The share of In replaced by Ga at which the density of InCuSeS (P3m1) equals 4.916 g/cm³ within 0.020 g/cm³ is sought. Calculations are carried out with PET-MAD-S 1.6 in UPET. No setting other than 0, 33.3, 66.7 and 100 % can be used in a run.

At 66.7 %, a value of 5.045 g/cm³ is obtained in the first run. With the value too high and the direction unknown, the next run is placed at 33.3 %, where 5.144 g/cm³ is found. The value moved away from the target. The setting is therefore changed in the opposite direction, to 100 %, where 4.918 g/cm³ is obtained. This is within the tolerance around the target of 4.916 g/cm³, and the search is ended after three runs.